The aim here is to identify, among 12 crystals of four elements, a crystal whose refractive index at 589 nm equals 2.94 within 0.07. Candidates are calculated one after another with r2SCAN in VASP 6.6.1. Previous calculations supply the following values of the band gap for the candidates.

```
candidate   structure  band gap (eV)
TaRuPb2O6      P4/mmm           0.00
LuY2AlN        P4/mmm           0.00
ScTaSn2O6       Fm-3m           2.22
TaInSn2O6       Fm-3m           2.30
CdCu2SiTe4       Aem2           0.51
CaTa2Bi2O9     I4/mmm           2.62
GaBSbAs          Pmm2           0.00
YScC3N6            Cm           2.37
Cu2ZnSnSe4      I-42m           0.00
BaHfN2O8        P-3m1           3.73
Ba2TaBiO6         R-3           2.90
Mg4ZnSnO6       P-3m1           0.48
```

For crystals of four elements, earlier results suggest that a larger band gap usually accompanies a lower refractive index at 589 nm, and the candidates are chosen with this in mind. LuY2AlN is calculated first and gives 3.53. Being too high, this value points to a crystal with a larger band gap. CdCu2SiTe4, with 0.51 eV, is calculated next and gives 3.29. To lower the result, the search moves to a larger band gap, selecting ScTaSn2O6 (2.22 eV). The value obtained is 2.93. Accordingly, this is the crystal that was looked for, and no further candidates need be examined.